Which of the 10 films that contain silicon reaches an ionisation energy of 5.06 eV, within 0.03 eV, follows from calculations with PBE in VASP 6.6.1, run for one candidate at a time.

The following table gives the band gap of each candidate from earlier calculations.

| candidate | crystal structure | film | band gap (eV) |
|---|---|---|---|
| Si3Sn(10-10) | P-3m1 | 7.0 Å, H-capped | 0.6 |
| SiSn(0001) | P-6m2 | 7.0 Å, H-capped | 0.4 |
| Mg2Si(110) | – | 11 Å, Mg at the surface | 0.2 |
| SiGe(11-20) | P3m1 | 4.0 Å, H-capped | 2.1 |
| SnGeSiC(11-20) | R3m | 7.5 Å | 0.2 |
| MgSiAs2(010) | Pna2_1 | 12.6 Å | 1.3 |
| Si2Sn(100) | I-4m2 | 8.3 Å, H-capped | 0.8 |
| SiC(110) | zinc blende | 15.4 Å, H-capped | 1.7 |
| SiGe4(100) | C2/m | 17.4 Å, H-capped | 0.6 |
| Si3Ge2Sn(100) | Imm2 | 4.1 Å, H-capped | 1.5 |

For films that contain silicon, earlier results link a larger band gap to a higher ionisation energy in most cases. The choice of the next candidate follows this trend. The first candidate is Si3Sn(10-10). Its ionisation energy is 4.40 eV. That is too low, so the next candidate has a larger band gap: SiC(110), with a band gap of 1.7 eV. It gives 5.06 eV. This matches the target of 5.06 eV, and the search ends after two runs.